The question addressed here is which pressure brings the density of ReMoS4 (R3m) to 6.788 g/cm³, to within 0.030 g/cm³, and it is answered by a series of optB88-vdW calculations with CP2K 2026.2. Runs are available at 0, 1.5, 3 and 6 GPa and at no other setting.

Starting at 1.5 GPa, we obtain 6.356 g/cm³. As the current result is too low and pressure raises the density, the search continues on the side this indicates, with 6 GPa. That run gives 6.793 g/cm³. This lies within the tolerance around the target of 6.788 g/cm³, so the search ends here after two runs. An interpolation between the calculated points indicates that the value would equal 6.788 g/cm³ at roughly 5.95 GPa.